## Dependence of the lattice thermal conductivity at 300 K of GaP (zinc blende) on the biaxial strain in the (001) plane

The aim is to find the biaxial strain in the (001) plane at which the lattice thermal conductivity at 300 K of GaP (zinc blende) reaches 112.14 W/(m K), within 2.00 W/(m K). Calculations with PBEsol in VASP are used to answer this. Calculations are available only at the settings -1.5, 0, +1.5 and +3 %.

The search begins at 0 %, where the result is 105.18 W/(m K). A second point is needed, as the value is too low but one run cannot show which way to go. At +1.5 %, the result is 95.40 W/(m K). A linear estimate from the last two results places the target near −1.1 %. The closest setting that can be used is −1.5 %, and it yields 113.09 W/(m K). This is close enough to the target of 112.14 W/(m K), and the search stops.